Calculations with LDA, carried out in GPAW 26.7.0, are used to find the biaxial strain in the (001) plane that brings the band gap of SiGeSn2O8 (Pm) to 1.531 eV, within 0.020 eV. Relaxed structures served as input, obtained beforehand with PBEsol. The data cover the settings -1.5, -0.75, 0, +0.75 and +1.5 % and no others.

The search begins at 0 %, with a result of 1.448 eV. This is too low. A single run does not show which way to go, so a second run is made at +1.5 %. It gives 1.286 eV. A straight line through the last two runs reaches the target at about -0.77 %. The nearest available setting is -0.75 %, which gives 1.544 eV. Here the result is close enough to 1.531 eV to fall within the tolerance, which ends the search.